## The biaxial strain in the (100) plane at which ScAl6GaN8 (C2/m) reaches a chosen density

Using PET-OMat-S as run in UPET, calculations are performed for ScAl6GaN8 (C2/m) at several values of the biaxial strain in the (100) plane until its density lies within 0.008 g/cm³ of 4.483 g/cm³. Only the settings -1.5, -0.75, 0, +0.75 and +1.5 % are available for the runs.

The search begins at -1.5 %, where the result is 4.541 g/cm³. Stretching a crystal usually lowers its density, as is known from physics. With the current value too high, this fixes the side on which the next setting lies, and -0.75 % was therefore run. Its result was 4.503 g/cm³. The change was in the right direction, though too small, and the setting is therefore taken further, to +0.75 %. The result is 4.424 g/cm³. The runs at -0.75 % and +0.75 % fall on either side of the target, and so 0 %, lying between them, is chosen next. It yields 4.464 g/cm³. No available setting meets the target. The neighbouring settings -0.75 % and 0 % give results on either side of 4.483 g/cm³, but both lie outside the tolerance. Of the two, 0 % comes closer, with 4.464 g/cm³, and a linear interpolation between them places the target at about -0.37 %.